**Finding the share of Al replaced by Ti that gives Al2O3 (R-3c) a chosen volume per atom**

At which share of Al replaced by Ti does the volume per atom of Al2O3 (R-3c) reach 8.6 Å³, within 0.1 Å³? This section answers the question with PBEsol calculations in VASP 6.6.1. The set of allowed settings is limited to 0, 25, 50, 75 and 100 %.

A first calculation at 25 % yields 9.1 Å³. That is too high. To find out which way to move, a second run at 50 % is needed. It gives 9.5 Å³. The last step went the wrong way. So the next run is on the other side, at 0 %, and gives 8.6 Å³. Since this is close enough to 8.6 Å³, the search is complete.